The task is to find the strain along [110] under uniaxial stress that gives CaSn3 (Cu3Au type) a density of 6.32 g/cm³, to within 0.01 g/cm³. The density is calculated with PBEsol in VASP. Runs are possible at -2, -1, 0, +1 and +2 % and at no other setting.

The search starts at -1 %, where the value is 6.41 g/cm³. At this stage the value is too high. Because stretching a crystal usually lowers its density, the search moves to 0 %. The result is 6.37 g/cm³. By a linear estimate, the target lies at about +1.2 %. The closest setting we can use is +1 %, which gives 6.34 g/cm³. The last two runs define a straight line. It meets the target at roughly +1.7 %, so the next run is at +2 %. The value is 6.31 g/cm³. The tolerance is satisfied. The search therefore ends.

The table below lists all runs described above in the order in which they were made.

| strain (%) | density (g/cm³) |
|---|---|
| -1 | 6.41 |
| 0 | 6.37 |
| 1 | 6.34 |
| 2 | 6.31 |